Among 15 films that contain oxygen, we look for one with an ionisation energy of 6.942 eV, to within 0.200 eV. Candidates are calculated one after another with r2SCAN in VASP.

Previous calculations provide the band gap of all candidates. They are collected in the following table.

\begin{tabular}{lrrr}
\hline
candidate & crystal structure & film & band gap (eV) \\
\hline
HfO2(001) & Pbca & 5.1 Å & 3.715 \\
Ca4P2O(100) & I4/mmm & 4.5 Å & 1.375 \\
MgZn2Cd3O6(10-10) & P31m & 15.2 Å & 1.123 \\
Ag2CO3(001) & P2\_1/m & 4.9 Å & 1.798 \\
BeO(001) & P4\_2/mnm & 5.4 Å & 6.089 \\
CsReO4(001) & I4\_1/amd & 14.7 Å & 4.511 \\
KTcO4(001) & I4\_1/a & 9.4 Å & 3.798 \\
GaSiO3(11-20) & P-31m & 9.4 Å & 3.929 \\
Na3In2CoO6(010) & C2/m & 4.7 Å & 0.849 \\
CO2(100) & P4\_12\_12 & 4.0 Å & 5.350 \\
AlInO3(11-20) & R3c & 5.2 Å & 2.133 \\
HfSnO4(001) & P2\_1/c & 10.7 Å & 3.028 \\
CaLaAlO4(100) & I4mm & 7.4 Å & 3.675 \\
La2ZnNiO6(11-20) & R-3 & 8.2 Å & 0.742 \\
NaHO(010) & P2\_1/m & 8.4 Å & 3.266 \\
\hline
\end{tabular}

Within films that contain oxygen, earlier results show that candidates with a larger band gap mostly have a higher ionisation energy. The next candidate is chosen accordingly.

For KTcO4(001), the first candidate, the calculated ionisation energy is 7.944 eV. Too high, so a smaller band gap is chosen: HfSnO4(001), at 3.028 eV. Result: 6.971 eV. This is the crystal that was looked for. The search took two runs.